# Finding the pressure that brings PtRu (WC type) to a chosen lattice parameter a

To find where the lattice parameter a of PtRu (WC type) comes to 2.744 Å, within 0.001 Å, we vary the pressure and calculate each setting with r2SCAN in GPAW 26.7.0. Each candidate setting must come from this list: 0, 2, 4, 6 and 8 GPa.

We start at 0 GPa and obtain 2.763 Å. So far the result is too high, and physics points the way: pressure usually shortens the lattice parameters. The search therefore tries 4 GPa and obtains 2.750 Å.

A linear estimate from the last two results points to about 5.8 GPa. We run the closest setting, 6 GPa, and get 2.744 Å. The value falls inside the tolerance around the target, which ends the search after three runs.